Calculations with PBEsol in VASP were used to determine the pressure at which CoNiSiGe (Pmmm) attains a volume per atom of 10.79 Å³, within 0.03 Å³. Only the settings 0, 3, 6, 9 and 12 GPa are accessible in the present set of runs.

The first run, at 3 GPa, gives 11.25 Å³. At this stage the result was too high. It is known that pressure lowers the volume per atom, so 9 GPa was chosen next, giving 10.95 Å³. A straight line through the last two runs reaches the target at about 12.2 GPa. The nearest available setting, 12 GPa, gives 10.81 Å³. No further settings were tried, as this value falls within the tolerance. The search thus required three runs.